Which of 15 crystals that contain gallium has a minimum direct gap of 1.774 eV, within 0.100 eV? To answer this, PBEsol calculations in the unnamed plane-wave code were run for one candidate at a time. Each candidate's volume per atom, as obtained in earlier calculations, is given in the following table.

```
candidate      structure  volume per atom (Å³)
SrHfGa2O6           Imm2                  11.2
LaYGa2O6          P4/mmm                  11.2
Ga2TeS2           I4_1md                  25.2
AlGa2Sb2As          P3m1                  26.8
GaAgO2              R-3m                  11.9
ScGa2Cu3O6          C2/m                  11.4
AlGa2In3As3P3         Cm                  24.0
Ga3CuP2Te2         P-4m2                  23.2
AlGaAg2As2I2          C2                  28.1
Sc5GaN6            P-3m1                  10.8
Ga3InN4             P3m1                  12.4
Ga3In2AsN4            P1                  14.7
Al4GaSb5            Imm2                  29.1
GaInO3              Pnma                  10.6
LiGaO2          P4_12_12                  11.2
```

Among crystals that contain gallium, a larger volume per atom had mostly gone with a smaller minimum direct gap in earlier results. The search used this as a guide, within crystals that contain gallium only.

The first candidate was AlGa2Sb2As, with a calculated minimum direct gap of 0.182 eV.

Since the value fell short of the target, Ga3In2AsN4 was chosen for its smaller volume per atom of 14.7 Å³. Its result was 0.216 eV.

Below target, so the search moved to a smaller volume per atom: GaInO3 (10.6 Å³) gave 1.780 eV.

With this result inside the tolerance, the crystal was identified and no further candidates were examined. The search used three runs.